**Adjustment of share of S replaced by Se for a prescribed lattice parameter a of AlInS3 (R32)**

The share of S replaced by Se at which the lattice parameter a of AlInS3 (R32) comes to 6.3268 Å, within 0.0200 Å, is sought. Calculations were performed with PBEsol in GPAW 26.7.0. No settings other than 0, 16.7, 50, 83.3 and 100 % were considered in the calculations.

The value obtained in the first run, at 83.3 %, is 6.6059 Å. This is too high, and the direction cannot be told from one run, so a second run is made at 100 %, giving 6.6611 Å.

The last step moved away from the target. A run at 50 %, on the other side, gives 6.5001 Å. The last step went the right way but not far enough, so 0 %, further on, is taken next. It gives 6.3161 Å. The target 6.3268 Å is thereby reached within the tolerance, and no further runs were made.